Calculations with MACE-MPA-0, run in MACE 0.3.16, can tell us at which strain along [1-100] under uniaxial stress the volume per atom of Ru4Si3Ge (R3) comes to 13.54 Å³, within a tolerance of 0.02 Å³. Only the following settings can be computed: -2.4, -1.2, 0, +1.2 and +2.4 %.

Starting at +2.4 %, the calculation returns 13.73 Å³. With the current result too high, physics offers a clear hint: stretching a crystal usually gives it more volume. Following that hint, the search moves to 0 %, which gives 13.55 Å³. This is close enough to the target of 13.54 Å³, so the search stops after two runs.